Finding the biaxial strain in the (100) plane that gives FeC5O5 (C2/c) a target strain normal to the plane

Calculations with r2SCAN+D3(BJ) in the unnamed plane-wave code are used to find out at which biaxial strain in the (100) plane the strain normal to the plane of FeC5O5 (C2/c) equals -1.134 %, to within 0.100 %. No run can be made at settings other than -2.4, -1.2, +1.2 and +2.4 %.

At -2.4 %, the first calculation gives 1.538 %.

A result that is too high can be corrected with a known relation, namely that a crystal that is stretched in a plane usually gets thinner across it. Following it, the search continues at +1.2 %, which gives -0.623 %.

From the last two runs, a linear estimate puts the target at about +2.1 %. The run is made at +2.4 %, the nearest available setting, and gives -1.187 %.

With -1.187 % at +2.4 %, the target is met, and the search ends after three runs.

Each run mentioned above is summarised in the table that follows, in the order it was made.

```
strain (%)  normal strain (%)
-2.4                    1.538
1.2                    -0.623
2.4                    -1.187
```